Screening crystals with the Heusler structure by Fermi velocity

Which of 13 crystals with the Heusler structure has a Fermi velocity of 3.1 ×10⁵ m/s, within 0.1 ×10⁵ m/s? We calculate the Fermi velocity for one candidate at a time, using LDA in Quantum ESPRESSO. The relaxation of the structures was done beforehand, with PBEsol.

Below is the known mean atomic mass for each candidate.

```
candidate  mean atomic mass (u)
CuPt2Pb                     165
InNi2Sb                      88
CuHgPt2                     164
MnPd2Ge                      85
MnBe2Co                      33
VMn2Si                       47
MnPt2Sb                     142
MnNi2Sb                      74
MnPd2Sb                      97
TiNi2Cu                      57
TiNi2Au                      91
Be2CoNi                      34
CrBe2Co                      32
```

I used a trend from earlier results for crystals with the Heusler structure. In these, a higher mean atomic mass mostly comes with a higher Fermi velocity. For MnPd2Sb, the first candidate, we get 5.2 ×10⁵ m/s. That value is too high. We move to a lower mean atomic mass and take MnBe2Co, whose mean atomic mass is 33 u. The result is 4.5 ×10⁵ m/s. The value is too high, so the next crystal needs a lower mean atomic mass. We try CrBe2Co (32 u) and get 3.1 ×10⁵ m/s. This is within the tolerance of the target. So this is the crystal we were looking for.